The thickness of a film with (101) faces required for a given electron affinity of NiO (P4_2/mmc)

The electron affinity of NiO (P4_2/mmc) depends on the thickness of a film with (101) faces. The setting at which it reaches 4.827 eV, within 0.010 eV, is located here by calculations with PBEsol+U in VASP. The crystal structures had previously been relaxed with PBEsol, and these calculations were made on the relaxed structures. Calculations can be performed only at the following settings: 4.9, 7.3, 9.7 and 12.1 Å.

At 4.9 Å, the starting point, the result is 5.095 eV. The first run used a setting at one end of the available range, and its result was too high. Only settings on one side therefore remain, and the next run uses 9.7 Å, which gives 4.873 eV. Since the last result approached the target without reaching it, the setting is moved further on, to 12.1 Å, yielding 4.830 eV. The deviation from the target is within the tolerance, and the search ends here.